# Finding the strain along [110] under uniaxial stress that gives Ba2Mn3As2O2 (I-4m2) a chosen maximum atomic spin moment

In this example we want to find the strain along [110] under uniaxial stress at which the maximum atomic spin moment of Ba2Mn3As2O2 (I-4m2) comes to 3.96 μB, within 0.02 μB. We answer this with calculations using revPBE in SIESTA. Before these calculations, the crystal structures had already been relaxed with a different method, PBEsol. Only -3, -2, -1 and 0 % are available as settings for the runs, and any answer must be chosen from among them.

To get started, we calculate at -2 % and obtain 3.93 μB.

The value falls short of the target, but we need a second point to see the trend. At -1 % we obtain 4.02 μB.

No setting hits the target 3.96 μB within the tolerance. It lies between the results for -2 % and -1 %, two neighbouring settings, and -2 % is the nearer of them, with 3.93 μB. A straight line between those two results would meet the target at about -1.7 %.